Using w2dynamics with PBEsol+DMFT, we screen 14 crystals of space group P6/mmm one by one for a maximum lasting d-shell moment of 1.954 μB within 0.080 μB. Structures were relaxed beforehand with PBEsol. The calculations assume a paramagnet at 600 K. The maximum instantaneous d-shell moment of each candidate is known from earlier calculations, as listed below.

```
candidate  max. instantaneous moment of a d shell (μB)
GaCo3Ge2                                          1.38
MnSn                                              2.81
FePb                                              2.32
Mn3Ge2Pb                                          2.62
Fe3Ge2Pb                                          1.92
CoSn                                              1.38
Mn3ZnGe2                                          2.52
Mn3Ge2Sn                                          2.53
Mn3CdGe2                                          2.86
RuSn                                              1.50
CoPb                                              1.42
GaRu3Ge2                                          1.50
FeSn                                              2.08
FeGe                                              1.92
```

The choice is guided by earlier results for crystals of space group P6/mmm: those with a larger maximum instantaneous d-shell moment mostly have a larger maximum lasting d-shell moment.

The first candidate, CoPb, gives 0.290 μB. The result falls short of the target. Next is Mn3Ge2Sn, with a larger maximum instantaneous d-shell moment of 2.53 μB, which yields 1.815 μB. The linear estimate is a maximum instantaneous d-shell moment of about 2.63 μB. Mn3Ge2Pb, whose maximum instantaneous d-shell moment is 2.62 μB, comes nearest and gives 1.962 μB. The search stops here: this is the crystal sought.